To find which of 10 crystals of space group I4mm reaches a maximum zone-centre phonon frequency without LO shift of 907.99 cm⁻¹ within 30.00 cm⁻¹, the candidates are calculated in turn with SevenNet-0 in SevenNet. The table below lists the mean nearest-neighbour distance of each candidate, taken from earlier calculations.

| candidate | mean nearest-neighbour distance (Å) |
|---|---|
| Ba3SrZr2Pb2O12 | 2.2860 |
| Nb3RuCN2 | 2.1560 |
| Sr2ScS3F | 2.4451 |
| Sr3ZrRhO7 | 2.1693 |
| La4BiSb | 3.3250 |
| WSiGe | 2.6593 |
| YScAlN3 | 2.0902 |
| TaSbO5 | 1.9110 |
| HfCdCu2O4 | 2.0863 |
| Sr2CaZr2O7 | 2.1912 |

The choice of candidates is guided by earlier results for crystals of space group I4mm: there, a larger mean nearest-neighbour distance mostly comes with a lower maximum zone-centre phonon frequency without LO shift.

1. For the first candidate, Nb3RuCN2, the calculation gives 475.28 cm⁻¹.
2. Since the value is too low, a candidate with a smaller mean nearest-neighbour distance is chosen next. This is TaSbO5, whose mean nearest-neighbour distance is 1.9110 Å, and its result is 996.07 cm⁻¹.
3. The last two results, joined by a straight line, meet the target at a mean nearest-neighbour distance of about 1.9524 Å. Of the remaining crystals, HfCdCu2O4 (2.0863 Å) is closest. It gives 510.02 cm⁻¹.

The search ends here without a match. Judging by the results so far and the rule that guided the search, the wanted crystal should have a mean nearest-neighbour distance between 1.9110 Å and 2.0863 Å, yet none of the untried candidates falls in that range. The closest result came from TaSbO5, at 996.07 cm⁻¹.